**Identifying crystals that contain thallium with a target shear modulus**

From a pool of 9 crystals that contain thallium, one candidate at a time is calculated with PET-OMat-S in UPET 0.3.1, with the goal of finding a shear modulus of 37 GPa to within 1 GPa. For each candidate, the mean nearest-neighbour distance is already available from earlier calculations and is reported below.

| candidate | structure | mean nearest-neighbour distance (Å) |
|---|---|---|
| ScTl3C3 | P6_3/mmc | 2.3615 |
| TlIr2Ge2 | P-3m1 | 2.5055 |
| TlCl | rock salt | 3.2618 |
| ZnTl2Cl4 | P2_1 | 2.5561 |
| Y3ZnTlAs2P2 | Cmm2 | 2.6667 |
| YTlSe2 | R-3m | 3.0030 |
| MgZrTlAg | F-43m | 3.0187 |
| Cs2TlAuI6 | P4/mmm | 3.1817 |
| Tl2CuAgSn4P8 | C2 | 2.4701 |

Previous results for crystals that contain thallium reveal an inverse correlation: those with a larger mean nearest-neighbour distance mostly exhibit a lower shear modulus. This informs the order of evaluation.

1. For the first candidate, Y3ZnTlAs2P2, the calculated shear modulus is 7 GPa.
2. The result is below the target, so ScTl3C3, with a smaller mean nearest-neighbour distance of 2.3615 Å, is calculated next and gives 37 GPa.

Agreement with 37 GPa is achieved within the tolerance, identifying this crystal as the one sought.